We want a crystal with a Debye temperature of 445 K, to within 10 K, from a list of 11 crystals of three elements. The calculations, with PBE in CP2K, go one candidate at a time. The starting point is the volume per atom of each candidate, which earlier calculations have already supplied:

| candidate | volume per atom (Å³) |
|---|---|
| AlCoCu (Pmmm) | 14.3 |
| K2WCl6 (Fm-3m) | 27.7 |
| ZrHfC2 (P4/mmm) | 12.8 |
| Cd3Te2Se (P3m1) | 34.3 |
| AlGaCu (half-Heusler) | 16.3 |
| In3SbP2 (I-4m2) | 29.9 |
| La3PbC (Pm-3m) | 29.3 |
| Al3RhN (Pm-3m) | 12.4 |
| Ca3GeP (Pm-3m) | 32.0 |
| Sn2PbC3 (P3m1) | 17.7 |
| Ta2SiC (P4/mmm) | 14.0 |

Earlier results for crystals of three elements show that those with a larger volume per atom mostly have a lower Debye temperature. This trend guides the choice among the candidates.

For K2WCl6, tried first, the Debye temperature is 157 K. Since the value falls short, the search moves to ZrHfC2, whose volume per atom of 12.8 Å³ is smaller. It gives 607 K. A linear estimate from the two latest results suggests a volume per atom of roughly 18.2 Å³. Among those not yet tried, Sn2PbC3 is nearest, with 17.7 Å³. Its result is 403 K. Following a straight line through the latest pair of results gives a volume per atom of about 16.7 Å³. At 16.3 Å³, AlGaCu is the closest candidate left, and it gives 357 K. Against expectation, the result for AlGaCu is further from the target than before. The volume per atom is only part of the story, and the search proceeds. To bring the value up toward the target, we take Ta2SiC, with a smaller volume per atom of 14.0 Å³. Its result is 437 K. This result is within the tolerance, and so this crystal is the answer to the search.